The goal is a lattice parameter c of 4.635 Å for MgTe (P4_2/mnm), within 0.001 Å. We look for the pressure that gives it. The runs use r2SCAN in the unnamed code. The catch is that runs exist for 0, 0.5, 1 and 1.5 GPa and for nothing in between.

First try: 1.5 GPa. That gives 4.630 Å. The value came out too low. What we know is that pressure usually shortens the lattice parameters. So 1 GPa is the sensible next step. It gives 4.631 Å. The trend is right. We just need more of it, so we run at 0 GPa. That gives 4.641 Å. Draw a straight line through the last two runs. It hits the target at about 0.60 GPa. The nearest setting we can use is 0.5 GPa, and it gives 4.634 Å. This meets the target 4.635 Å within the tolerance. No more runs are needed.

All the runs are collected in the table that follows. The order is the order in which they were made.

```
pressure (GPa)  c (Å)
1.5             4.630
1               4.631
0               4.641
0.5             4.634
```